## HfSnSe2S2 (P3m1): reaching a target band gap by varying the strain along [11-20] under uniaxial stress

For HfSnSe2S2 (P3m1), we look for the strain along [11-20] under uniaxial stress that brings the band gap to 0.46 eV, allowing a tolerance of 0.01 eV. Each run is an rVV10 calculation in the unnamed code. We are restricted here to a fixed set of settings, namely -2.25, -1.5, -0.75 and 0 %.

We start with 0 % and obtain 0.58 eV. Too high at the first, end-of-range setting. That leaves settings on one side only. The next, −1.5 %, gives 0.46 eV. This value is close enough to the target, so the search is finished.